This part looks for the share of Te replaced by Se that gives WMoTe4 (single layer) a band gap of 1.278 eV, within 0.020 eV. All runs use PBE in Quantum ESPRESSO. For the structures, we relied on a prior relaxation with PBEsol. We can only run the calculation at 0, 37.5, 50, 75 and 100 %.

At 50 %, the first run gives 1.315 eV. The value is too high. With a single run we cannot yet tell the direction, so the next run is at 100 %, which gives 1.552 eV.

The linear estimate from the last two runs is about 42 %. The nearest setting we can use is 37.5 %, and it gives 1.266 eV. The run at 37.5 % gives 1.266 eV, which meets the target. The search took three runs.